# Finding the biaxial strain in the (0001) plane that gives InSe (P6_3/mmc) a wanted maximum zone-centre phonon frequency without LO shift

At which biaxial strain in the (0001) plane does the maximum zone-centre phonon frequency without LO shift of InSe (P6_3/mmc) reach 239.67 cm⁻¹, within 0.80 cm⁻¹? We answer this with PBE+D3 calculations in CP2K. Only the settings -4.5, -3, -1.5 and 0 % are available for runs.

The first run, at 0 %, gives 224.30 cm⁻¹.

The first result, taken at an end of the range, was too low. That leaves settings on one side only, so we go on with -1.5 %, which yields 228.47 cm⁻¹.

Draw a straight line through the last two results: it hits the target near -5.5 %. The nearest setting we can use is -4.5 %, and it gives 240.18 cm⁻¹.

This is within the tolerance, so the search stops here.